Tuning the band gap of SiO2 (rutile) by biaxial strain in the (001) plane

Search for the biaxial strain in the (001) plane that brings the band gap of SiO2 (rutile) to 5.49 eV, within 0.02 eV. The values are calculated with PBEsol in Quantum ESPRESSO 7.5. The calculations can be done at -0.75, 0, +0.75 and +1.5 % and at no other setting.

First run: 0 %, giving 5.37 eV. A second run is needed to find the direction, since the value is too low. At -0.75 % it gives 5.50 eV. That meets the tolerance, and the search stops after two runs. The runs, interpolated, place exactly 5.49 eV near -0.692 %.